# Which of the crystals of three elements has the density we want

The task is to find, among 12 crystals of three elements, a crystal with a density of 3.3 g/cm³, to within 0.3 g/cm³, calculating one candidate at a time with SCAN in GPAW 26.7.0.

For every candidate the mean atomic mass is already known, and here it is:

```json
[
  {"candidate": "InB3P4 (P-43m)", "mean atomic mass (u)": 33.9},
  {"candidate": "Li4SeS (P4/mmm)", "mean atomic mass (u)": 23.1},
  {"candidate": "NbGaPt (half-Heusler)", "mean atomic mass (u)": 119.2},
  {"candidate": "MoSnS4 (Imma)", "mean atomic mass (u)": 57.1},
  {"candidate": "CaMgSe2 (P4/mmm)", "mean atomic mass (u)": 55.6},
  {"candidate": "TiIrSb (half-Heusler)", "mean atomic mass (u)": 120.6},
  {"candidate": "KTaO3 (cubic perovskite)", "mean atomic mass (u)": 53.6},
  {"candidate": "Mg4Se3S (P-43m)", "mean atomic mass (u)": 45.8},
  {"candidate": "GaTlTe2 (R-3m)", "mean atomic mass (u)": 132.3},
  {"candidate": "Na3GaF6 (Fm-3m)", "mean atomic mass (u)": 25.3},
  {"candidate": "ZrSO (half-Heusler)", "mean atomic mass (u)": 46.4},
  {"candidate": "RbNaSe (half-Heusler)", "mean atomic mass (u)": 62.5}
]
```

So, going by earlier results for crystals of three elements, a higher mean atomic mass mostly means a higher density, and that is how the candidate is chosen.

1. First up is Li4SeS, which gives 2.3 g/cm³.
2. Since that is too low, InB3P4, with a higher mean atomic mass of 33.9 u, is next. Result: 3.8 g/cm³.
3. The linear estimate from the last two results is a mean atomic mass of about 30.3 u. Of those left, Na3GaF6 is nearest, with 25.3 u, and it comes out at 3.2 g/cm³.

That settles it: this crystal is the one we were looking for.